Screening minimum direct gaps of crystals of space group R-3m that contain oxygen

Which of 12 crystals of space group R-3m that contain oxygen has a minimum direct gap of 5.25 eV, within 0.10 eV? Candidates are calculated one at a time with mBJ in VASP. Relaxation of the structures was done separately, with PBEsol, ahead of these runs.

Candidates and their known mean atomic mass:

| candidate | mean atomic mass (u) |
|---|---|
| ScZn2Al3O8 | 27.5 |
| Zn2AlGa3O8 | 35.4 |
| LiGaO2 | 27.2 |
| KNaI2O8 | 37.0 |
| Mg2ScGa3O8 | 30.8 |
| Sc3Zn2AlO8 | 30.0 |
| NaInO2 | 42.5 |
| InAgO2 | 63.7 |
| GaCuO2 | 41.3 |
| CaMgO2 | 24.1 |
| Mg2AlGa3O8 | 29.5 |
| Cs2O | 93.9 |

Among crystals of space group R-3m that contain oxygen, a higher mean atomic mass has mostly gone with a smaller minimum direct gap in earlier results, so the choice is made with that in mind.

A first calculation on Zn2AlGa3O8 returns 4.89 eV.

The result lies below the target, so the search moves to a lower mean atomic mass. Sc3Zn2AlO8, at 30.0 u, gives 5.23 eV.

That meets the target: Sc3Zn2AlO8 comes out at 5.23 eV. Total: two runs.